A minimum direct gap of 0.8 eV, within 0.1 eV, is looked for among 11 crystals of three elements. Candidates are calculated singly with PBE in CP2K 2026.2. The crystal structures had been relaxed with PBE+D3(BJ) before these calculations.

For each candidate, the mean atomic mass is known beforehand. These values are listed here.

```
candidate  structure  mean atomic mass (u)
WSeS          P6_3mc                    98
TaPF8           Cmmm                    36
WMoS4          P-6m2                    68
MoSeS           P3m1                    69
Hf5SeS9         P3m1                    84
TaAsF8          Cmmm                    41
MoSeS          P-3m1                    69
W4Se7S            Cm                   110
Bi2Se2O       P4/nmm                   118
Mo4SeS7           Cm                    57
W3MoS8          Pmm2                    75
```

The candidates were chosen with the help of a trend seen in earlier results for crystals of three elements: where the mean atomic mass is higher, the minimum direct gap is mostly smaller.

The search is started with TaAsF8. Its minimum direct gap is found to be 2.9 eV. The value lies above the target, and a candidate with a higher mean atomic mass is taken: W4Se7S (110 u), which gives 1.2 eV. Since the value is too high, a higher mean atomic mass is looked for. Bi2Se2O (118 u) is chosen and gives 0.8 eV. The search is complete at this point. The crystal sought is this one, found after three runs.